## The ionisation energy of films with (110) faces: a screening for a target value

Among 11 films with (110) faces, the aim is to find one with an ionisation energy of 4.86 eV, within 0.20 eV. The ionisation energy is calculated with r2SCAN in the unnamed plane-wave code, one candidate at a time.

The starting point is the band gap of each candidate, taken from earlier calculations. The table lists them.

```
candidate         crystal structure                     film  band gap (eV)
HgTe(110)               zinc blende                    9.2 Å          0.977
K2NaAlF6(110)                 Fm-3m                    5.7 Å          6.335
Be5Sn5Sb4P6(110)                  –  10 Å, Sb at the surface          0.600
CdGeAs2(110)                  I-42d                    8.4 Å          0.815
CuI(110)                zinc blende                   10.5 Å          2.023
In2SbP(110)                       –   8 Å, Sb at the surface          0.907
ZnBeTe2(110)                  I-42d                    4.1 Å          3.030
Na3Bi(110)                    Fm-3m                   10.8 Å          0.214
ThCl4(110)                 I4_1/amd                    9.0 Å          4.109
ScN(110)                zinc blende                    5.1 Å          1.468
NiWO4(110)                     P2/c                   10.6 Å          1.615
```

The choice among candidates rests on a trend seen earlier for films with (110) faces. There, a higher ionisation energy mostly accompanies a larger band gap.

1. For the first candidate, Na3Bi(110), the ionisation energy is 3.32 eV.
2. The result is below the target. Moving to a larger band gap leads to CuI(110), whose band gap is 2.023 eV. The calculation gives 4.81 eV.

This is the crystal that was looked for. No further candidate needs to be examined.